The question now is which of 14 crystals that contain bromine has an effective electron mass of 1.09 mₑ, to within 0.04 mₑ. I calculate the effective electron mass with PBE in PySCF 2.15.1, one candidate at a time. Before these calculations, the structures had been relaxed with another method, namely PBEsol. I start from the band gap of the candidates, which is known from earlier calculations:

| candidate | structure | band gap (eV) |
|---|---|---|
| CsPbIBrCl | Pmmm | 1.3 |
| Cs2Pb2Br3Cl3 | R-3m | 1.6 |
| InBr | Cmcm | 0.8 |
| CsPbBrCl2 | P4/mmm | 1.4 |
| Cs2Pb2BrCl5 | Cmmm | 1.8 |
| RbBr2F | P4/mmm | 1.4 |
| La2BrCl5 | Pm | 4.3 |
| Cs2Ag4IBrCl4 | Pm | 2.2 |
| La2Br5Cl | Pm | 3.7 |
| CsGeBrCl2 | P4/mmm | 0.4 |
| CsAg2BrCl2 | P2_1/m | 2.1 |
| RbPbI2Br | P4/mmm | 1.0 |
| In2IBr | C2/m | 0.9 |
| Tl3Br2Cl | P-6m2 | 1.8 |

Among crystals that contain bromine, a larger band gap has mostly gone with a larger effective electron mass in earlier results, so I let that steer the search.

For CsGeBrCl2, the first candidate, I find 0.08 mₑ. Since the value lies below the target, I choose a crystal with a larger band gap. This is La2Br5Cl (3.7 eV), which gives 1.09 mₑ. This is near enough to 1.09 mₑ, and I take this crystal as the one sought.